We searched for the pressure at which the density of NiAs (NiAs type) equals 8.07 g/cm³ to within 0.02 g/cm³. All runs used PBEsol as implemented in Quantum ESPRESSO 7.5. Runs can be performed at 0, 2.5, 5, 7.5 and 10 GPa, and at no other setting.

A first calculation at 5 GPa yielded 8.20 g/cm³.

So far the result is too high. It is known that pressure raises the density. The search therefore moves to 2.5 GPa. There the value is 8.08 g/cm³.

This meets the tolerance. In total, the search required two runs.